**Setting the lattice parameter b of CuH4C5SN3 (P2_1) by varying the pressure**

For CuH4C5SN3 (P2_1), we look for the pressure that brings the lattice parameter b to 10.143 Å, within 0.020 Å. The runs are done with r2SCAN+rVV10 in VASP. Runs can only be done at 0, 2, 4 and 6 GPa. Nothing in between is available.

Starting at 0 GPa, the calculation returns 10.459 Å.
So far the result is too high. It is known that pressure usually shortens the lattice parameters. This points to 2 GPa as the next setting, and it gives 10.326 Å.
A straight line through the two latest runs crosses the target at about 4.8 GPa. The run at 4 GPa, nearest to this, gives 10.228 Å.
From a linear estimate through the last two points, the target lies near 5.7 GPa. The closest available setting, 6 GPa, yields 10.148 Å.
The target of 10.143 Å is met within the tolerance, and the search finishes after four runs.